Suppose we need the mean nearest-neighbour distance of GaSb (zinc blende) to be 2.727 Å, to within 0.005 Å. At which share of Sb replaced by Bi does that happen? Calculations with LDA in SIESTA can tell us. In this tutorial, the only settings we can run are 0, 25, 50, 75 and 100 %.

Our first try is at 75 %, and it gives 2.683 Å.

The value is too low. To learn which way to move, we need a second point, so we run at 50 % and get 2.667 Å.

That moved away from the target. We therefore switch to the other side and try 100 %, which gives 2.728 Å.

Since this lies within the tolerance, no further runs are needed.